**Search among crystals that contain copper for a given formation energy**

Sought: a crystal, out of 11 crystals that contain copper, whose formation energy is within 0.0300 eV/atom of 0.2264 eV/atom. Method: r2SCAN. Program: GPAW. One candidate per run. Table: volume per atom of the candidates, from earlier calculations.

| candidate | structure | volume per atom (Å³) |
|---|---|---|
| Cu5W | P6_322 | 12.44 |
| TaCu3As2I2 | Cmm2 | 25.53 |
| Cu3Se2 | P-42_1m | 17.48 |
| Hf3Cu4Ge2 | P-62m | 15.47 |
| V3Cu | Cu3Au type | 13.06 |
| MgCuSn | half-Heusler | 19.68 |
| CuAgHgSnTe4 | I-4 | 31.98 |
| Ni2CuSn | F-43m | 13.04 |
| InCuSe2 | P3m1 | 24.65 |
| V7Cu | I4/mmm | 13.24 |
| Cu3Bi | Fm-3m | 15.98 |

Among crystals that contain copper, a larger volume per atom mostly goes with a lower formation energy, according to earlier results. The choice of the next candidate follows this trend.

InCuSe2 is taken first. Result: -0.4928 eV/atom.

This is too low, so a crystal with a smaller volume per atom is next: Cu5W, with a volume per atom of 12.44 Å³. It gives 0.3669 eV/atom.

A straight line through the previous two results gives a volume per atom of about 14.44 Å³ for the target. Next is Hf3Cu4Ge2 (15.47 Å³), the nearest remaining, with -0.4699 eV/atom.

Linear estimate from the last two points: target at a volume per atom of about 12.95 Å³. Closest remaining candidate: Ni2CuSn, at 13.04 Å³. Result: -0.0055 eV/atom.

The closest result was that of Cu5W, 0.3669 eV/atom. By the computed values and the search rule, the wanted volume per atom lies between 12.44 Å³ and 13.04 Å³. The list of untried candidates contains none in this range, and the search ends here without a match.